# Finding the strain along [010] under uniaxial stress that gives ZrHfTi2O8 (C222) a chosen density

For ZrHfTi2O8 (C222), I searched for the strain along [010] under uniaxial stress that gives a density of 5.27 g/cm³ within 0.01 g/cm³, using calculations with PBE in VASP 6.6.1. I could only run the calculations at -3, -1.5, 0, +1.5 and +3 %.

My first run, at 0 %, gave 5.24 g/cm³. Because stretching a crystal usually lowers its density, and my value was too low, I tried -3 % next and obtained 5.30 g/cm³.

The straight line through the two most recent points meets the target at about -1.5 %, so I chose -1.5 % as the nearest possible setting. This gave 5.27 g/cm³. Since this lies within the tolerance, I took it as the final result and stopped.